**Dependence of the change in volume per atom of CaVO3 (cubic perovskite) on pressure**

Calculations with PBE in VASP 6.6.1 are used to find the pressure at which CaVO3 (cubic perovskite) has a change in volume per atom of -5.4 %, within 0.2 %. Calculations can be carried out at 3, 6, 9 and 12 GPa and at no other settings.

The initial calculation is performed at 9 GPa and yields -4.3 %. The value lies above the target. To establish the direction, a further run is made at 12 GPa, which gives -5.5 %. With this, -5.4 % is reached within the tolerance, and no further setting is tried. Interpolation between the runs places exactly -5.4 % at about 11.75 GPa.